# Which of the crystals that contain gallium has the wanted maximum zone-centre phonon frequency without LO shift

Among 11 crystals that contain gallium, I looked for one with a maximum zone-centre phonon frequency without LO shift of 511 cm⁻¹, within 20 cm⁻¹. I calculated the maximum zone-centre phonon frequency without LO shift with SevenNet-0 in SevenNet 0.13.0, one candidate at a time. Here are the candidates with their volume per atom, as found in earlier calculations:

```
candidate,volume per atom (Å³)
GaInSe3 (P6_3/mmc),25.81
GaIn2Sb2As (P3m1),32.05
ScGaO3 (R-3),10.99
LuGaAg2O4 (C2/m),14.23
LiGaSe2 (R3m),24.17
Ga2In2SiO8 (C2/m),12.50
Ga4N3F3 (C2),11.10
Na2GaBC2 (P-6m2),12.81
Al2GaBSb3N (Amm2),21.57
CaGaAsO (P6_3mc),19.72
GaIn7N8 (Pmm2),15.61
```

Among crystals that contain gallium, the earlier calculations mostly pair a larger volume per atom with a lower maximum zone-centre phonon frequency without LO shift. I applied this rule only to crystals that contain gallium when choosing the next candidate.

The first candidate was Ga4N3F3. Its maximum zone-centre phonon frequency without LO shift came out as 678 cm⁻¹.

The value lies above the target, so I went on to GaIn7N8, whose volume per atom is larger (15.61 Å³). It gave 557 cm⁻¹.

A straight line through the last two results puts the target at a volume per atom of about 17.32 Å³. Of the candidates left, CaGaAsO comes nearest with 19.72 Å³, and it gave 522 cm⁻¹.

That matches the target of 511 cm⁻¹ within the tolerance, which makes this crystal the one sought. The search took three runs.